We searched for the biaxial strain in the (100) plane that brings the density of TaNbSb2 (Imm2) to 10.325 g/cm³ within 0.010 g/cm³, using PET-OMAD-S in UPET. No setting other than -1.6, -0.8, 0, +0.8 and +1.6 % can be run.

First result: 10.364 g/cm³, at 0 %.

The value so far is too high. Since stretching a crystal usually lowers its density, the next setting is +1.6 %, which gives 10.228 g/cm³.

A linear estimate from the last two runs puts the target at about +0.46 %, so we run the closest setting, +0.8 %, and get 10.293 g/cm³.

No setting meets the target. 0 % and +0.8 % are neighbouring settings whose results bracket 10.325 g/cm³, but neither is within tolerance. The closest is +0.8 %, with 10.293 g/cm³, and a straight line between the two reaches the target at about +0.44 %.